# Search for the biaxial strain in the (100) plane that gives Sc2Ge2O7 (C2/m) a target density

The search concerns Sc2Ge2O7 (C2/m): which biaxial strain in the (100) plane gives a density of 4.046 g/cm³, within 0.010 g/cm³? It is carried out with rigid-ion Morse in LAMMPS. Runs are restricted to the settings -3, -1.5, 0, +1.5 and +3 %.

The first run is made at +1.5 %. Result: 4.100 g/cm³. So far the result is too high. It is known that stretching a crystal usually lowers its density. The next setting was therefore +3 %, which gave 4.040 g/cm³. This result lies within the tolerance, so no further runs are needed. Total: two runs.